This section follows a search through 15 crystals that contain aluminium for a mean nearest-neighbour distance of 2.7054 Å, with a tolerance of 0.0300 Å, where each candidate was calculated in turn with PBEsol in VASP.

For every candidate, the table below gives the mean atomic mass, which was known beforehand.

| candidate | mean atomic mass (u) |
|---|---|
| Hf2Al3Rh (R-3m) | 90.1 |
| AlInB10As12 (Cm) | 47.9 |
| AlGa6InAs4P4 (P1) | 61.5 |
| LiAlCd2Te4 (I-42m) | 96.1 |
| AlGa4N5 (Imm2) | 37.6 |
| Al3CuPt (P3m1) | 67.9 |
| ScAlCu2O4 (P312) | 32.9 |
| Sc2AlIn3N6 (Pmm2) | 45.4 |
| AlGa3InAs4N (Cm) | 66.5 |
| Al2Co2Ag (R-3m) | 55.9 |
| MnAlSi (P4/nmm) | 36.7 |
| TiAl2Ag (P4/mmm) | 52.4 |
| Al2O3 (I4/mmm) | 20.4 |
| AlB4Sb4N (R3m) | 57.1 |
| Al3W2 (I4/mmm) | 89.7 |

Earlier results for crystals that contain aluminium show that those with a higher mean atomic mass mostly have a larger mean nearest-neighbour distance, and this guided the choice of candidates.

The search begins with Al3W2, which gives a mean nearest-neighbour distance of 2.6470 Å. Being too low, the result leads to LiAlCd2Te4, a candidate with a higher mean atomic mass of 96.1 u. Its calculation gives 2.6873 Å. This is the crystal the search was looking for, so no further candidates were examined.